### Selecting a crystal by volume per atom among crystals of space group C2/c

We seek, among 9 crystals of space group C2/c, one whose volume per atom is 17.47 Å³ within 0.90 Å³, calculating the volume per atom of one candidate at a time with MACE-MPA-0 in MACE 0.3.16. The mean atomic mass of each candidate is already known:

| candidate | mean atomic mass (u) |
|---|---|
| SnO2 | 50.24 |
| Ag3PO4 | 52.32 |
| KSbS2 | 56.24 |
| AlCuSi2O6 | 24.27 |
| Li4B2O5 | 11.76 |
| Mg2ZnO3 | 27.00 |
| PtP2 | 85.68 |
| NaTiSi2O6 | 22.30 |
| CsGaS2 | 66.69 |

The choice is guided by earlier results for crystals of space group C2/c, in which those with a higher mean atomic mass mostly also have a larger volume per atom.

First candidate: Li4B2O5, with a volume per atom of 9.33 Å³.

The result falls short of the target. Next: Mg2ZnO3, whose mean atomic mass is higher (27.00 u). Result: 9.81 Å³.

Too low, so a crystal with a higher mean atomic mass is next: SnO2, with mean atomic mass 50.24 u. It gives 17.00 Å³.

This meets the target of 17.47 Å³, so the search ends with this crystal.